### Setting the mean nearest-neighbour distance of Au (fcc) by adjusting the thickness of a film with (110) faces

Question: for which thickness of a film with (110) faces is the mean nearest-neighbour distance of Au (fcc) equal to 2.8729 Å, within 0.0050 Å? I settle it with calculations at the r2SCAN level in the unnamed code. Runs are only possible at 5.7, 11.4, 17.2 and 22.9 Å.

My first calculation is at 11.4 Å, and the result is 2.8422 Å. Since the result is too low and a single run shows no direction, I add a run at 5.7 Å. It yields 2.7752 Å. Wrong direction. I switch to the other side, at 22.9 Å, and find 2.8745 Å. I am now within the tolerance of the target and stop after three runs.